## The biaxial strain in the (0001) plane needed for a given in-plane stress of CaZnCdS3 (P3m1)

Here I looked for the biaxial strain in the (0001) plane that gives CaZnCdS3 (P3m1) an in-plane stress of -0.8 GPa, allowing a deviation of 0.2 GPa. All runs used PET-OMat-S in UPET. Keep in mind that we can only run the calculations at -2, -1, +1 and +2 %, so the answer has to be one of those settings.

Starting at +1 %, the value is 0.8 GPa. The current result is too high, and more stretching needs more tensile stress. Putting those two together, the next setting to try was -2 %. It gave -1.7 GPa.

Drawing a straight line through the last two results puts the target at roughly -0.9 %. The closest setting I could use is -1 %, and it gives -0.8 GPa. This is close enough to the target of -0.8 GPa, and the search ends after three runs.